Task: find the biaxial strain in the (001) plane at which B2AsN (P-4m2) has a mean nearest-neighbour distance of 1.8015 Å ± 0.0010 Å, using GFN1-xTB in tblite 0.8.0. You can run the calculation at 0, +0.5, +1 and +1.5 %, but at no other setting.

A first calculation at 0 % yields 1.7892 Å. So far the result is too low, and stretching a crystal usually moves its atoms apart. The search therefore moves to +0.5 % and obtains 1.7943 Å. The linear estimate from the last two runs is about +1.21 %, so the next run is at +1 %, the closest available setting: 1.7996 Å. The target is still not reached after a step in the right direction, so the next run is at +1.5 %: 1.8049 Å. No setting reaches the target 1.8015 Å within the tolerance. The target lies between the results for the neighbouring settings +1 % and +1.5 %, and the closer one is +1 % with 1.7996 Å. Linear interpolation puts the target at about +1.18 %.